## Formation energy across crystals of space group C2: search for a target value

I wanted to find which of 10 crystals of space group C2 has a formation energy of -1.4847 eV/atom, within 0.0900 eV/atom, calculating the formation energy for one candidate at a time with PBEsol in Quantum ESPRESSO 7.5.

For each candidate, the mean nearest-neighbour distance from earlier calculations is as follows.

```
candidate     mean nearest-neighbour distance (Å)
MgZn2CdSi2O8                                1.748
La2TaNbO8                                   1.976
SiGeS2O2                                    1.828
Nb2VCN2                                     2.157
Cs2GePbO4                                   2.154
Si2GeO6                                     1.635
MgZn3Ge4O12                                 1.807
Al8Cu3Ir                                    2.491
Zr2HfTiS6O2                                 2.200
W2MoSi3Ge3                                  2.598
```

Earlier results for crystals of space group C2 link the two properties: a larger mean nearest-neighbour distance mostly means a higher formation energy. I pick the candidate accordingly. I started with Si2GeO6 and obtained -2.4513 eV/atom. The result is below the target. Next came La2TaNbO8, with a larger mean nearest-neighbour distance of 1.976 Å, which gave -3.2692 eV/atom. Against the rule of thumb, La2TaNbO8 moved away from the target. Since the mean nearest-neighbour distance does not decide everything, I carried on. To bring the value up, I picked W2MoSi3Ge3, with a larger mean nearest-neighbour distance (2.598 Å), and got -0.2075 eV/atom. To bring the value down, I picked Nb2VCN2, with a smaller mean nearest-neighbour distance (2.157 Å), and got -0.9619 eV/atom. Since the value exceeds the target, I took Cs2GePbO4, whose mean nearest-neighbour distance is smaller at 2.154 Å. The result was -1.5322 eV/atom. That matches the target of -1.4847 eV/atom within the tolerance, so this is the crystal I was after.